SrCa5 (C2/m): adjusting the share of Sr replaced by Ba to match a given density

Let us find the share of Sr replaced by Ba at which SrCa5 (C2/m) reaches a density of 2.06 g/cm³, to within 0.01 g/cm³. We try settings one at a time, calculating each with MACE 0.3.16 at the MACE-MPA-0 level. The available settings are limited to 0, 33.3, 66.7 and 100 %.

Run one is at 66.7 % and yields 1.97 g/cm³. The value is below the target, but a single run does not show the direction. A second run at 0 % gives 1.79 g/cm³. That moved us away from the target. We turn around and run 100 %, which gives 2.06 g/cm³. We are within the tolerance now, and the search stops.

All of the runs so far are collected in the following table, listed in the order they were made.

```
share replaced (%)  density (g/cm³)
66.7                           1.97
0                              1.79
100                            2.06
```